At what strain along [0001] under uniaxial stress does the effective electron mass of Si2H2O3 (R-3) reach 1.38 mₑ within 0.02 mₑ? Runs with r2SCAN+D3(BJ) in VASP 6.6.1 settle this. Calculations are available only at -1.2, 0, +1.2 and +2.4 %, so the answer must be chosen from these settings.

A first calculation at -1.2 % yields 1.18 mₑ. The value from the first run, made at a limiting setting, falls below the target. The search therefore continues on the only side left, where 0 % gives 1.25 mₑ. A straight line through the two latest results gives about +2.2 % for the target. The nearest available setting, +2.4 %, yields 1.44 mₑ. A linear estimate places the target at about +1.6 %. At +1.2 %, the nearest available setting, the result is 1.34 mₑ. Neither +1.2 % nor +2.4 % reaches 1.38 mₑ within the tolerance, although their results enclose it and the two settings are neighbours. The better of them is +1.2 %, giving 1.34 mₑ. A straight line between their results meets the target at about +1.7 %.